Finding the wanted band gap among crystals that contain aluminium

This exercise looks for a band gap of 2.5 eV, within 0.1 eV, among 10 crystals that contain aluminium. Candidates are run one after the other with PBE+D3(BJ) in VASP 6.6.1. These calculations start from structures relaxed with PBE. The following table gives the known mean atomic mass for each candidate.

```
candidate      structure  mean atomic mass (u)
InAlN2            Pna2_1                    42
Al3PN2            Cmc2_1                    23
AlGa2As3            P3m1                    65
AlGaIn4Sb3As3         Cm                    96
AlGaAg2Se4          Aem2                    79
LuAl3O6              R-3                    35
AlGa2In2As2P3         Cm                    64
AlCl3               P321                    33
Al3Ga2As2P3           Cm                    46
Al3In2As5             C2                    69
```

Earlier results for crystals that contain aluminium show that those with a higher mean atomic mass mostly have a smaller band gap. This guides the choice of the next candidate.

The search begins with Al3Ga2As2P3, which gives 1.6 eV. This is too low, so the next candidate has a lower mean atomic mass: AlCl3, with 33 u. It gives 2.5 eV. This is the crystal the search was looking for.